This section looks for a maximum zone-centre phonon frequency without LO shift of 623.86 cm⁻¹ among 13 crystals that contain scandium, with a tolerance of 9.00 cm⁻¹. Calculations use SevenNet-l3i5 in SevenNet 0.13.0 and are done one by one. For each candidate, the mean nearest-neighbour distance from earlier calculations is shown in the table.

```
candidate   structure  mean nearest-neighbour distance (Å)
Sc3Zn2GaO8         Cm                                 2.00
ScGaCu2O4       P-3m1                                 1.91
Sc2InN3         P-3m1                                 2.28
ScInSi2O7          C2                                 1.73
ScAuO3           C2/c                                 2.04
Sc2TaNbO8          P2                                 1.97
ScZr2CuO6       I-42m                                 2.17
KScSn2O6         Amm2                                 2.11
Rb6ScAlO6          Cm                                 2.28
RbScRu2O6      P4/mmm                                 2.10
Sc6GaN7          Immm                                 2.22
Sc2TaNbO8          C2                                 1.95
ScZr2AuO6       I-42m                                 2.18
```

Earlier data on crystals that contain scandium show a trend. A larger mean nearest-neighbour distance mostly comes with a lower maximum zone-centre phonon frequency without LO shift.

The first candidate is ScZr2CuO6. Its maximum zone-centre phonon frequency without LO shift comes out at 798.54 cm⁻¹. Too high. Next is Sc2InN3, whose mean nearest-neighbour distance is larger at 2.28 Å. The result is 618.93 cm⁻¹. That is within the tolerance, so this crystal is the one sought. The search took two runs.